**Adjusting the pressure to set the density of Se (C2/m)**

Using PBE+D3 in CP2K, we seek the pressure for which the density of Se (C2/m) comes to 5.86 g/cm³, allowing a tolerance of 0.01 g/cm³. Only the settings 0, 0.5, 1 and 2 GPa were available for the calculations, and any answer must be drawn from them.

The first run, at 0 GPa, gives 5.82 g/cm³. The value so far was too low. Because pressure raises the density, the next run used 1 GPa, which gave 5.91 g/cm³. A straight line through the last two runs reaches the target at about 0.44 GPa. The nearest available setting is 0.5 GPa, which gives 5.86 g/cm³. This lies within the tolerance, so the search ends here.

The following table summarizes each of the runs described above, listed in the order they were made.

<table>
<tr><th>pressure (GPa)</th><th>density (g/cm³)</th></tr>
<tr><td>0</td><td>5.82</td></tr>
<tr><td>1</td><td>5.91</td></tr>
<tr><td>0.5</td><td>5.86</td></tr>
</table>